Which biaxial strain in the (110) plane gives Al2RuMo5 (P-4m2) an in-plane stress of −3.16 GPa, to a tolerance of 0.50 GPa? Runs with SevenNet-0 in SevenNet settle the question. The settings open to calculation are restricted to -1.6, -0.8, +0.8 and +1.6 %.

A first run at +0.8 % gives 2.42 GPa. The value so far is too high. Since more stretching needs more tensile stress, the next setting is −1.6 %, which gives −5.71 GPa. From the last two runs, a linear estimate puts the target at about −0.85 %. At −0.8 %, the nearest setting to this, the result is −2.83 GPa. The result meets the target within the tolerance, and the search stops here, after three runs.